Finding the share of Nb replaced by Ta at which NbVN2 (P3m1) reaches a set lattice parameter a

Goal: a lattice parameter a of 3.0538 Å for NbVN2 (P3m1), within 0.0007 Å, by adjusting the share of Nb replaced by Ta. All runs use LDA in SIESTA 5.4.2. The workflow only runs at a fixed set of settings, so I can choose among 0, 33.3, 66.7 and 100 % and no other values.

At 33.3 %, the first calculation yields 3.0515 Å.

Too low so far. I need a second point to see the direction, and the run at 0 % gives 3.0541 Å.

The search is complete after two runs, as the result falls within the tolerance.

If I interpolate between the runs, exactly 3.0538 Å corresponds to roughly 3.8 %.